## Finding the strain along [0001] under uniaxial stress that gives ReCl6 (R-3) a chosen volume per atom

The question here is at which strain along [0001] under uniaxial stress the volume per atom of ReCl6 (R-3) reaches 23.307 Å³, within 0.020 Å³. I answered it with rev-vdW-DF2 calculations in VASP 6.6.1. We were limited to runs at -3, -2, -1 and 0 %.

The first calculation is at −1 %. The result is 23.446 Å³. So far the result is too high. Since stretching a crystal usually gives it more volume, the next setting should be −3 %. The run with −3 % gives 23.191 Å³. I drew a straight line through the last two results. It meets the target at about −2.1 %. The nearest setting is −2 %, which gives 23.304 Å³. This result is within the tolerance of the target. The search ends here.